The search concerns which of 13 films with (10-10) faces has an electron affinity of 2.9 eV to within 0.1 eV. Candidates are evaluated one by one using PBE0@PBE in GPAW. Prior to these calculations, all structures were relaxed with PBE. The band gap of each candidate, as known from earlier calculations, is listed in the following table.

| candidate | crystal structure | film | band gap (eV) |
|---|---|---|---|
| ZnSe(10-10) | – | 10 Å, Se at the surface | 3.35 |
| BN(10-10) | wurtzite | 8.8 Å | 5.92 |
| SiC(10-10) | P6_3mc | 10.7 Å, H-capped | 4.22 |
| GaN(10-10) | wurtzite | 11.2 Å | 3.30 |
| MgCd2O3(10-10) | P-3m1 | 5.6 Å | 2.55 |
| GaP(10-10) | wurtzite | 13.5 Å | 2.75 |
| Zn3TeSe2(10-10) | – | 10 Å, Te at the surface | 2.65 |
| CdTe(10-10) | wurtzite | 12.1 Å | 2.52 |
| Al2GaB3P3N3(10-10) | P31m | 4.8 Å | 3.03 |
| Al5GaN6(10-10) | P31m | 9.4 Å | 4.74 |
| GaAs(10-10) | wurtzite | 17.5 Å | 1.90 |
| ZnTe(10-10) | wurtzite | 3.8 Å | 3.66 |
| SiGe(10-10) | wurtzite | 3.4 Å, H-capped | 2.97 |

Among films with (10-10) faces, a smaller electron affinity has mostly been found together with a larger band gap in earlier work. The selection is guided accordingly. For ZnSe(10-10), chosen as the starting candidate, the electron affinity is found to be 3.4 eV. Since this result is too high, a crystal with a larger band gap is selected next: SiC(10-10), with 4.22 eV, which gives 1.7 eV. A straight line through the last two results places the target at a band gap of about 3.61 eV. Of the remaining candidates, ZnTe(10-10) (3.66 eV) lies closest and gives 2.7 eV. The search was concluded without a match. Based on the results obtained and the selection rule applied, the sought crystal is expected to have a band gap between 3.35 eV and 3.66 eV, but no untried candidate falls within this interval. The closest result, 2.7 eV, was obtained for ZnTe(10-10).